**Pressure needed for a given volume per atom in Zr2HfPb3Se9 (P3m1)**

We look for the pressure that brings the volume per atom of Zr2HfPb3Se9 (P3m1) to 28.8 Å³, within 0.1 Å³, using r2SCAN calculations in VASP 6.6.1. Runs are possible only at the following settings: 0, 1, 2 and 4 GPa.

First run: 0 GPa, giving 29.9 Å³. The result so far is too high. As pressure lowers the volume per atom, the search moves to 2 GPa, which yields 28.8 Å³. With 28.8 Å³, the setting 2 GPa meets the target of 28.8 Å³.